At which pressure does the lattice parameter a of YS (rock salt) come to 5.363 Å, within 0.005 Å? Calculations with PBEsol in ABINIT answer this. Runs are available only at the following settings: 0, 1.5, 3, 4.5 and 6 GPa.

A first run at 0 GPa yields 5.459 Å. The value so far is too high. Since pressure usually shortens the lattice parameters, the next setting to try is 3 GPa, and it gives 5.409 Å. The last two runs, joined by a straight line, give an estimate of about 5.8 GPa. The next run therefore goes to 6 GPa, the nearest available setting, giving 5.365 Å. This is close enough to 5.363 Å, so no further runs are needed.